The aim is to find, among 12 films that contain chlorine, a crystal whose electron affinity is 2.544 eV to within 0.100 eV. Each candidate is calculated in turn with PBEsol using VASP.

The table below lists the band gap for each candidate, taken from earlier calculations.

| candidate | crystal structure | film | band gap (eV) |
|---|---|---|---|
| CsTlICl(110) | P4mm | 6.8 Å | 3.25 |
| Cs2TiCl6(111) | Fm-3m | 5.9 Å | 2.38 |
| LiInAsCl(11-20) | R3m | 6.3 Å | 1.05 |
| LiAgCl2(110) | – | 7 Å, Ag at the surface | 1.96 |
| Na5BrCl4(11-20) | R-3m | 4.0 Å | 4.29 |
| InCl(001) | – | 9 Å, In at the surface | 1.71 |
| KTlCl2(10-10) | P-3m1 | 15.0 Å | 3.61 |
| Si4Cl(111) | – | 13 Å, H-capped, Cl at the surface | 0.72 |
| K5Br2Cl3(11-20) | R-3m | 4.5 Å | 4.37 |
| RbK2Cl3(110) | I4/mmm | 6.3 Å | 4.89 |
| K2Na3Cl5(100) | I4/mmm | 4.2 Å | 4.63 |
| Sr2Ca2H7Cl(010) | – | 14 Å, Cl at the surface | 2.95 |

In earlier results for films that contain chlorine, those with a larger band gap have mostly had a smaller electron affinity, and this guides the choice here.

1. First up is CsTlICl(110), with a result of 1.638 eV.
2. Being too low, this calls for a candidate with a band gap that is smaller. LiAgCl2(110), at 1.96 eV, gives 4.103 eV.
3. A linear estimate from the last two results points to a band gap of roughly 2.78 eV. The nearest remaining crystal is Sr2Ca2H7Cl(010) (2.95 eV), and its result is 2.477 eV.

This is the crystal we were looking for, so the search stops here.